### Reaching a target transverse speed of sound in Ti2CoW (P4/mmm) by varying the share of Co replaced by Ni

At which share of Co replaced by Ni does the transverse speed of sound of Ti2CoW (P4/mmm) come to 2.590 km/s, within 0.009 km/s? This is determined here by calculations with PBEsol, carried out in the unnamed code. Runs can be performed at 0, 33.3, 66.7 and 100 %, and at no settings in between.

At 66.7 %, the first calculation gives a value of 2.547 km/s. The first value lies below the target, but with only one point the direction is unclear. A second run at 100 % gives 2.533 km/s. The last step went the wrong way, so the next run is at 33.3 %, on the other side. It gives 2.574 km/s. A linear estimate from the last two results places the target near 7 %, so the next run is at 0 %, the closest available setting. It yields 2.619 km/s. Both neighbouring settings, 0 % and 33.3 %, miss the tolerance, although the target of 2.590 km/s lies between their results. The search therefore reports 33.3 % as the closest, with 2.574 km/s. Interpolating linearly between the two results gives an estimate of about 21 %.